The question for ScAlN2 (P-4m2) is which biaxial strain in the (001) plane gives a minimum optical phonon frequency of 265 cm⁻¹ within 1 cm⁻¹. Runs with PBE in VASP 6.6.1 settle it. Runs are possible only at -2.4, -1.6, -0.8 and 0 %, so the answer is limited to these settings.

The first run, at 0 %, gives 270 cm⁻¹.
Run one was made at the edge of the available settings. Its value was too high, which leaves settings on one side only. Setting −0.8 % comes next and gives 265 cm⁻¹.
That meets the target of 265 cm⁻¹ within the tolerance. The search ends after two runs.